## Search over pressure for a prescribed lattice parameter a of K3LiO2 (Pn-3m)

This search determines the pressure that brings the lattice parameter a of K3LiO2 (Pn-3m) to 5.896 Å, within 0.020 Å. Calculations use PBEsol and are performed in Quantum ESPRESSO. Runs are available only at the following settings: 0, 4, 8, 12 and 16 GPa.

At 0 GPa, the calculated value is 6.087 Å.

The current result is too high. It is known that pressure usually shortens the lattice parameters. Accordingly, 4 GPa is chosen next. Result: 5.904 Å.

The result agrees with the target of 5.896 Å within the tolerance. The search is complete after two runs.